### Search among crystals that contain iridium for a given density

The task is to find which of 12 crystals that contain iridium has a density of 16.02 g/cm³, within 0.50 g/cm³. Single-candidate runs with PBEsol in VASP 6.6.1 are used. Candidates and their known mean atomic mass:

| candidate | structure | mean atomic mass (u) |
|---|---|---|
| CsIr2As2 | I4/mmm | 133 |
| K2Ir | antifluorite | 90 |
| IrRu | WC type | 147 |
| GaIr3Si2 | P6/mmm | 117 |
| IrO2 | rutile | 75 |
| ZnIr | WC type | 129 |
| IrOs | WC type | 191 |
| AuIrO2 | R-3m | 105 |
| IrBi | zinc blende | 201 |
| BaGa2Ir2 | I4/mmm | 132 |
| Ir2P | antifluorite | 138 |
| Ir3Os | Cu3Au type | 192 |

The selection uses a trend seen in earlier results for crystals that contain iridium: a higher mean atomic mass mostly comes with a higher density.

Starting with BaGa2Ir2 gives 10.96 g/cm³. Below target, so the next choice is IrOs, with a higher mean atomic mass of 191 u. It yields 22.68 g/cm³. By a linear estimate, the target corresponds to a mean atomic mass of roughly 157 u. Of those left, IrRu, at 147 u, is the closest and yields 17.79 g/cm³. The result is too high. CsIr2As2, with a lower mean atomic mass of 133 u, follows and gives 9.48 g/cm³. A straight line through the previous two results gives a mean atomic mass of about 144 u for the target. Next is Ir2P (138 u), the nearest remaining, with 16.23 g/cm³. With a deviation from 16.02 g/cm³ inside the tolerance, this crystal is the one sought.